## Finding the share of S replaced by Se that gives MgHgS2 (R3m) a chosen density

This example asks at which share of S replaced by Se the density of MgHgS2 (R3m) equals 5.412 g/cm³, to within 0.040 g/cm³. We answer it by calculations in UPET with PET-OMat-S. Calculations are available only at the following settings: 0, 16.7, 83.3 and 100 %.

The first run, at 0 %, gives 4.809 g/cm³.
Since the first run already sat at one end of the range of settings and its value was too low, the remaining candidates all lie on one side of it. Of these, 16.7 % comes next, and it gives 4.947 g/cm³.
From a straight line through the two most recent results, the target lies at about 73 %. So the next run is at 83.3 %, the nearest available setting. It gives 5.417 g/cm³.
The search therefore ends after three runs, since the result is within the tolerance.